## The maximum lasting d-shell moment of crystals of space group Pmmm and selection of a candidate with the target value

A crystal with a maximum lasting d-shell moment of 2.037 μB, within 0.100 μB, was searched for among 14 crystals of space group Pmmm. To this end, the maximum lasting d-shell moment was computed with w2dynamics 1.1.5 on the bands of Quantum ESPRESSO 7.5, using PBEsol+DMFT, for one candidate at a time. The structures used here were obtained from a preceding relaxation with r2SCAN. The calculations assume a paramagnet at 600 K. Below, the maximum instantaneous d-shell moment known from earlier calculations is tabulated for each of the candidates.

```
candidate   max. instantaneous moment of a d shell (μB)
AlIrWMo                                             1.7
Hf3NbN4                                             1.6
TiAl3                                               1.7
HfTi3N4                                             1.4
In3Ru2Pb                                            1.5
PtIrWMo                                             1.7
Al3Ni                                               1.0
Fe3Ni7PdPt                                          2.9
Hf3VN4                                              2.5
BaSrCuO3                                            0.9
CaMnO2                                              4.9
CoCuAgSn                                            1.4
VWB4                                                1.8
Ta3MoC4                                             1.7
```

For crystals of space group Pmmm, earlier results indicate that the maximum lasting d-shell moment is mostly larger when the maximum instantaneous d-shell moment is larger. This relation was applied in selecting the candidates.

1. Initially, CaMnO2 was calculated, and its maximum lasting d-shell moment was found to be 4.864 μB.
2. The value being above the target, the next candidate was Fe3Ni7PdPt, which has a smaller maximum instantaneous d-shell moment (2.9 μB). It gave 2.685 μB.
3. According to a linear estimate, the target corresponded to a maximum instantaneous d-shell moment of about 2.3 μB. The next candidate was Hf3VN4 (2.5 μB), which gave 2.074 μB.

Since this result lies within the tolerance, the search was concluded with this crystal.